The task: find, among 10 crystals with the zinc-blende structure, a crystal whose band gap comes within 0.1 eV of 2.0 eV. GPAW computes one candidate after the other with PBE. All calculations start from crystal structures that LDA has already relaxed.

For each candidate, the table lists the mean atomic mass, which is known beforehand.

| candidate | mean atomic mass (u) |
|---|---|
| ZnS | 48.7 |
| InSb | 118.3 |
| CdSe | 95.7 |
| GaP | 50.3 |
| MgO | 20.2 |
| InP | 72.9 |
| ZrN | 52.6 |
| BiSb | 165.4 |
| CdO | 64.2 |
| GaN | 41.9 |

Among crystals with the zinc-blende structure, a higher mean atomic mass mostly goes with a smaller band gap, according to earlier results. The search uses this to pick its next candidate.

We begin with GaP, which gives 1.6 eV. That is too low, so we pick a crystal with a lower mean atomic mass: GaN, with 41.9 u. It gives 2.0 eV. This crystal fits the target, and the search finishes after two runs.